# Crystals that contain copper screened by elastic constant C11

Of 9 crystals that contain copper, one with an elastic constant C11 of 149.0 GPa, within 7.0 GPa, is sought. Each candidate is calculated in turn with PET-OMat-S in UPET. The table lists the volume per atom of each candidate as obtained in earlier calculations.

```
candidate   structure  volume per atom (Å³)
TiCu          WC type                  14.4
AlCu3           Fm-3m                  12.4
MnCrInCu         P4mm                  16.0
Co2NiCu4Ir     P4/mmm                  11.8
CoNi2Cu2         R-3m                  11.2
CuPt7           Fm-3m                  15.2
Cu6RhIr         P-6m2                  12.6
Co9Cu5           P3m1                  11.2
ScAlCdCu        F-43m                  17.5
```

Among crystals that contain copper, a larger volume per atom has mostly gone with a lower elastic constant C11 in earlier results. The choice of candidate follows this trend. Run 1, CuPt7: 264.9 GPa. Too high, so a crystal with a larger volume per atom is next: ScAlCdCu, with volume per atom 17.5 Å³. It gives 99.6 GPa. Since the last result is too low, the next candidate has a smaller volume per atom: MnCrInCu, at 16.0 Å³, giving 115.9 GPa. No crystal found. The volume per atom sought lies between 15.2 Å³ and 16.0 Å³, as follows from the results so far and the rule guiding the search. None of the remaining untried candidates has a volume per atom there. Closest value: 115.9 GPa, for MnCrInCu.